We search 11 crystals that contain neodymium for a mean nearest-neighbour distance of 2.059 Å, within 0.060 Å, calculating one candidate after another with PBE as implemented in VASP 6.6.1. For guidance, the table below gives the known mean atomic mass of every candidate.

```
candidate         structure  mean atomic mass (u)
Sr2NdIn             Heusler                108.58
Nd3Tl            Cu3Au type                159.28
NdGaO3     cubic perovskite                 52.39
NdSn2Pb              P4/mmm                147.22
NdGa                   Cmcm                106.98
NdO               rock salt                 80.12
KNdO2                  R-3m                 53.83
NdFeO3     cubic perovskite                 49.62
Nd2TeS2               P-3m1                 96.04
LiNd2AgP4             P-4m2                 65.90
NdRuO3     cubic perovskite                 58.66
```

Among crystals that contain neodymium, earlier results indicate that the mean atomic mass and the mean nearest-neighbour distance tend to rise together. This is used to guide the choice.

The search opens with NdO, and its mean nearest-neighbour distance is 2.517 Å. With the result above the target, we try NdFeO3, whose mean atomic mass of 49.62 u is lower. Its result is 2.073 Å. So this crystal is the one sought, found in two runs.